The strain along [0001] under uniaxial stress at which LaBiO3 (R3c) reaches a given density

For LaBiO3 (R3c), the density should be 7.95 g/cm³, within 0.01 g/cm³. Which strain along [0001] under uniaxial stress gives this? PBEsol calculations in VASP are used to find out. We can run the calculation at -1, 0, +1 and +2 % only.

Start at 0 %. The result is 7.90 g/cm³. The value so far is too low. We know that stretching a crystal usually lowers its density. So the next setting is -1 %. It gives 7.95 g/cm³. This meets the target 7.95 g/cm³. No further runs are needed.